**Screening crystals that contain iodine for a wanted density**

Goal: a density of 4.068 g/cm³ ± 0.100 g/cm³ among 14 crystals that contain iodine. Candidates are calculated one by one (MS2, VASP 6.6.1).

Already available for all candidates is the mean atomic mass:

\begin{tabular}{lr}
\hline
candidate & mean atomic mass (u) \\
\hline
Rb2CdI2Cl2 (I4/mmm) & 86.86 \\
MnGaSe2I (P2/m) & 81.90 \\
Ca2Cd2SbAsI2 (Fmm2) & 94.43 \\
KI (CsCl type) & 83.00 \\
KAs4IO6 (P6/mmm) & 46.81 \\
Bi4Se4I3Br (Pm) & 134.37 \\
RbI (CsCl type) & 106.18 \\
Ca2SnPI3 (P4/mmm) & 87.22 \\
BiSeI (Pnma) & 138.28 \\
CsPbI3 (Cmcm) & 144.16 \\
In3I2Br (P-6m2) & 113.03 \\
CsCdI3 (cubic perovskite) & 125.20 \\
CaCdAsI (Pmm2) & 88.58 \\
Li6MgI8 (Fm-3m) & 72.08 \\
\hline
\end{tabular}

Earlier results for crystals that contain iodine show that those with a higher mean atomic mass mostly have a higher density. This guides the choice.

Start with CsCdI3: 4.917 g/cm³. Too high, hence RbI, with mean atomic mass 106.18 u, which is lower. It gives 4.049 g/cm³. So this crystal is the one sought.